Search among crystals of three elements for a given minimum direct gap

The question is which of 13 crystals of three elements has a minimum direct gap of 4.1 eV, within 0.1 eV. The minimum direct gap is calculated for one candidate at a time with PBEsol0 in VASP 6.6.1. Structures used here come from an earlier relaxation with PBEsol.

Already known for all candidates, the mean atomic mass is listed below.

<table>
<tr><th>candidate</th><th>mean atomic mass (u)</th></tr>
<tr><td>ZrNiSn (half-Heusler)</td><td>90</td></tr>
<tr><td>TiNiSn (half-Heusler)</td><td>75</td></tr>
<tr><td>HfNiSn (half-Heusler)</td><td>119</td></tr>
<tr><td>Al3GaSb4 (P-43m)</td><td>80</td></tr>
<tr><td>Si2GeN4 (P2_1/m)</td><td>26</td></tr>
<tr><td>Ce2HfO6 (P-3m1)</td><td>62</td></tr>
<tr><td>Cu3AgO2 (Cmce)</td><td>55</td></tr>
<tr><td>HgCdSe2 (P-4m2)</td><td>118</td></tr>
<tr><td>ZnSiN2 (R3m)</td><td>30</td></tr>
<tr><td>Ga4InAs5 (I-4)</td><td>77</td></tr>
<tr><td>CdZnS2 (P-4m2)</td><td>60</td></tr>
<tr><td>ZrTiO4 (Cmmm)</td><td>34</td></tr>
<tr><td>HfTiO4 (I-4m2)</td><td>48</td></tr>
</table>

The choice draws on earlier results for crystals of three elements: those with a higher mean atomic mass mostly show a smaller minimum direct gap. A first calculation, for TiNiSn, yields a minimum direct gap of 2.3 eV. With the result too low, ZrTiO4 is chosen for its lower mean atomic mass of 34 u. It yields 4.6 eV. According to a straight line through the last two points, a mean atomic mass of about 43 u should meet the target. The closest remaining choice, HfTiO4 at 48 u, gives 4.8 eV. Against the rule of thumb, HfTiO4 takes the result further from the target. The mean atomic mass alone does not decide, and the search goes on. Since the result is above the target, the next candidate has a higher mean atomic mass. The choice is Ce2HfO6 (62 u), which gives 4.1 eV. Its value matches the target of 4.1 eV within the tolerance, so the search ends here.